Calculations with PBEsol in Quantum ESPRESSO 7.5 are used to locate the biaxial strain in the (10-10) plane at which the density of BaZnCO3F2 (P6_3/m) reaches 4.958 g/cm³ to within 0.020 g/cm³. Runs are limited to -3, -1.5, 0, +1.5 and +3 %, and no intermediate settings are available.

We begin at 0 %, which gives 5.043 g/cm³. So far the value is too high. It is known that stretching a crystal usually lowers its density. The search therefore moves to +1.5 %, which gives 4.950 g/cm³. This lies within the tolerance, and the search is complete after two runs in total. From an interpolation between the runs, exactly 4.958 g/cm³ would lie near +1.37 %.